## Searching crystals of space group P6_3mc for a chosen maximum zone-centre phonon frequency without LO shift

Among 11 crystals of space group P6_3mc, we look for one with a maximum zone-centre phonon frequency without LO shift of 766.7 cm⁻¹, within 20.0 cm⁻¹. The maximum zone-centre phonon frequency without LO shift is calculated with PBEsol using VASP, for one candidate after another. The mean atomic mass is already known for every candidate and is listed in the table below.

```
candidate  mean atomic mass (u)
MgScPtSi                   73.1
NaHgP                      84.9
LiCdSb                     80.4
RbCdBr3                    87.5
YInCO                      57.9
NaSnN                      51.9
LiFeN                      25.6
CaAlAsO                    39.5
Hg2SeS                    128.1
KZnSb                      75.4
Mg2SeS                     39.9
```

Since earlier results for crystals of space group P6_3mc show that a higher mean atomic mass mostly goes with a lower maximum zone-centre phonon frequency without LO shift, we can use the mean atomic mass to guide the choice.

We begin with LiCdSb. Its maximum zone-centre phonon frequency without LO shift comes out as 221.0 cm⁻¹.

Below the target: a lower mean atomic mass is needed, and LiFeN, at 25.6 u, gives 750.0 cm⁻¹.

This crystal therefore meets the target, and the search stops after two runs.